The task: find the pressure that gives MgO (wurtzite) a change in volume per atom of -10.6 %, within 0.1 %. We calculate with PW91 in GPAW 26.7.0. The runs exist for 1.5, 3, 4.5 and 6 GPa, and for no other settings.

Run one uses 3 GPa and yields -8.7 %. The result lies too high. A single run cannot show the trend. We test 1.5 GPa and get -7.7 %. Fit a straight line to the last two points. It predicts the target at about 5.9 GPa. At 6 GPa, the nearest setting, we obtain -10.6 %. We are within the tolerance now, and the search stops after three runs.